The question was which biaxial strain in the (0001) plane gave WMoS4 (P-3m1) a band gap of 0.99 eV, within 0.01 eV. It was answered with calculations using r2SCAN+D3(BJ)+SOC in the unnamed code. The set of settings at which runs could be made was restricted to -0.5, 0, +0.5 and +1 %.

Starting at 0 %, the calculated value was 0.94 eV. Being too low, the first result alone did not indicate which way to move. A second run at +0.5 % gave 0.84 eV. The previous step moved away from the target, so the search turned to −0.5 %, on the other side. This gave 0.99 eV. With the result within the tolerance around the target of 0.99 eV, the search was complete after three runs.